To find the strain along [001] under uniaxial stress at which LaAlO3 (cubic perovskite) has a density of 6.51 g/cm³ (within 0.01 g/cm³), calculations were run with PBE+D3 using SIESTA 5.4.2. Within this data set, results can only be looked up at -3, -2, -1 and 0 %.

The first run, at -2 %, gives 6.54 g/cm³. At this point the value is too high. The search continues on the side given by the fact that stretching a crystal usually lowers its density, which leads to -1 % and a result of 6.51 g/cm³. Since this falls within the tolerance, the search is complete.